Which of 13 films that contain titanium has a density of states near the Fermi level of 0.88 states/eV per atom, within 0.03 states/eV per atom? We calculate the density of states near the Fermi level one candidate at a time with LDA in VASP. For each candidate, the mean nearest-neighbour distance is already known from earlier calculations:

```json
[
  {"candidate": "TiN(001)", "crystal structure": "rock salt", "film": "18.8 Å", "mean nearest-neighbour distance (Å)": 2.052},
  {"candidate": "Ti3Mo2Si5(010)", "crystal structure": "–", "film": "10 Å, Mo at the surface", "mean nearest-neighbour distance (Å)": 2.601},
  {"candidate": "ZrTiAg(001)", "crystal structure": "–", "film": "12 Å, Zr at the surface", "mean nearest-neighbour distance (Å)": 2.808},
  {"candidate": "Ti2NiRu(110)", "crystal structure": "–", "film": "9 Å, Ni at the surface", "mean nearest-neighbour distance (Å)": 2.492},
  {"candidate": "Ti2AlSi3(010)", "crystal structure": "–", "film": "8 Å, Al at the surface", "mean nearest-neighbour distance (Å)": 2.487},
  {"candidate": "TiGe2(010)", "crystal structure": "Fddd", "film": "10.7 Å", "mean nearest-neighbour distance (Å)": 2.578},
  {"candidate": "Ti2Al3Ga(001)", "crystal structure": "–", "film": "12 Å, Ga at the surface", "mean nearest-neighbour distance (Å)": 2.688},
  {"candidate": "Ti2IrRu(110)", "crystal structure": "–", "film": "9 Å, Ir at the surface", "mean nearest-neighbour distance (Å)": 2.573},
  {"candidate": "Ti3AlCu2(010)", "crystal structure": "Pmmn", "film": "16.7 Å", "mean nearest-neighbour distance (Å)": 2.550},
  {"candidate": "Ti3Pb(0001)", "crystal structure": "P6_3/mmc", "film": "7.0 Å", "mean nearest-neighbour distance (Å)": 2.816},
  {"candidate": "TiO(010)", "crystal structure": "C2/m", "film": "4.1 Å", "mean nearest-neighbour distance (Å)": 2.001},
  {"candidate": "HfTiN2(110)", "crystal structure": "P4/mmm", "film": "6.5 Å", "mean nearest-neighbour distance (Å)": 2.107},
  {"candidate": "HfTi2(110)", "crystal structure": "C2/m", "film": "5.7 Å", "mean nearest-neighbour distance (Å)": 2.667}
]
```

We are guided by a trend from earlier results for films that contain titanium: a larger mean nearest-neighbour distance mostly comes with a higher density of states near the Fermi level. Our first calculation, for Ti2NiRu(110), yields 0.71 states/eV per atom. The value is too low, and Ti3Mo2Si5(010), having a larger mean nearest-neighbour distance of 2.601 Å, is therefore examined. It gives 0.89 states/eV per atom. With 0.89 states/eV per atom, Ti3Mo2Si5(010) reaches the target of 0.88 states/eV per atom. The search took two runs.